The question is which of 8 films with (001) faces has a density of states at the Fermi level of 0.8 states/eV per atom, within 0.1 states/eV per atom. I calculated the density of states at the Fermi level for one candidate at a time, with PBE in the unnamed plane-wave code.

Each candidate's mean nearest-neighbour distance is known from earlier calculations, as follows:

```
candidate	crystal structure	film	mean nearest-neighbour distance (Å)
Al9Ir2(001)	P2_1/c	4.4 Å	2.4576
Cr2NiTe4(001)	C2/m	17.9 Å	2.6420
Ni(001)	fcc	15.8 Å	2.4668
TiWO4(001)	P-42_1m	11.6 Å	1.9288
Fe(001)	fcc	3.5 Å	2.4627
ZrTi2N3(001)	Immm	9.3 Å	2.1046
Ca2InN(001)	Cmcm	7.5 Å	2.5171
Ni2SiGe(001)	P2_1/m	11.5 Å	2.3121
```

Among films with (001) faces, a larger mean nearest-neighbour distance mostly goes with a higher density of states at the Fermi level. That is what earlier results show. It guided my choice here. I started with Al9Ir2(001), which gives 0.5 states/eV per atom. That is too low. So the next candidate has a larger mean nearest-neighbour distance: Cr2NiTe4(001), at 2.6420 Å. It gives 0.8 states/eV per atom. So this is the crystal that meets 0.8 states/eV per atom.